We determine the biaxial strain in the (0001) plane at which the minimum direct gap of NaNbO3 (R-3) reaches 4.438 eV to within 0.010 eV, using r2SCAN calculations performed with the unnamed code. In the present work, only the settings -2, -1, 0, +1 and +2 % were accessible to calculation.

An initial calculation at 0 % yields 4.584 eV. Because the value is too high and one run alone does not reveal which way to proceed, a second calculation at +1 % is carried out. It returns 4.515 eV. A linear estimate from the last two runs gives about +2.1 %. The nearest setting that can be used is +2 %, yielding 4.436 eV. The result agrees with the target of 4.438 eV within the tolerance, which concludes the search.